The aim of this series is to determine at which biaxial strain in the (110) plane the density of Hf2N (rutile) reaches 12.841 g/cm³, within 0.040 g/cm³. Calculations with PET-OMat-S in UPET are used to answer this. The available settings are limited to -2.4, -1.2, 0, +1.2 and +2.4 %, and calculations at intermediate values are not possible.

The initial run was made at -1.2 % and produced 13.430 g/cm³. It is established that stretching a crystal usually lowers its density. Given that the value so far is too high, the next setting to examine is +1.2 %, and its result is 13.078 g/cm³. On a straight-line estimate through the last two results, the target lies at about +2.8 %. The next run was therefore made at +2.4 %, the nearest possible setting, and gave 12.861 g/cm³. The tolerance is met, and the search is accordingly closed.